Which of 11 crystals that contain phosphorus has a Young's modulus of 76 GPa, within a tolerance of 7 GPa? To answer this, the Young's modulus of individual candidates is calculated in turn with MACE-MPA-0 in MACE.

For each candidate, the volume per atom has been determined in previous calculations, as summarised in the table below.

| candidate | structure | volume per atom (Å³) |
|---|---|---|
| La4P2S3 | P-6m2 | 28.93 |
| RuAsP | Pmn2_1 | 15.81 |
| Y2PCl3 | P4/mmm | 27.75 |
| Mg3Si2GeP6 | P31m | 22.14 |
| TaNb2P3 | Cmmm | 15.86 |
| Ba2BiPO6 | Fm-3m | 14.07 |
| Al2Ga2Sb2PN | P2 | 21.55 |
| Al5As4P | I-4m2 | 22.81 |
| Sr2Pd4SbAs2P | P4mm | 20.69 |
| Ti2Ru2AsP | P-6 | 14.47 |
| TaAsP | C2/m | 16.90 |

In selecting candidates, use is made of the observation, based on earlier results for crystals that contain phosphorus, that a larger volume per atom is mostly associated with a lower Young's modulus. For Al2Ga2Sb2PN, the first crystal considered, the Young's modulus comes out as 52 GPa. Since the result falls short of the target, the next candidate is chosen with a smaller volume per atom. This is Sr2Pd4SbAs2P, with a volume per atom of 20.69 Å³, and its calculation yields 69 GPa. The result matches the target of 76 GPa within the tolerance, so this crystal is identified as the one sought.